I looked for the pressure that gives SrZrFe4 (F-43m) a lattice parameter a of 7.22 Å, allowing 0.02 Å either way. The calculations use PBE in GPAW. The available runs cover 0, 4, 8, 12 and 16 GPa and nothing in between.

At 4 GPa the result is 7.18 Å. With the value too low, I used what is known from physics: pressure usually shortens the lattice parameters. That pointed me to 0 GPa, and the run gave 7.29 Å. No available setting hits the target of 7.22 Å within the tolerance. It lies between the results of 0 GPa and 4 GPa, which are next to each other. Of these two, 4 GPa comes closest, giving 7.18 Å. By a straight line between them, the target would be reached at about 2.5 GPa.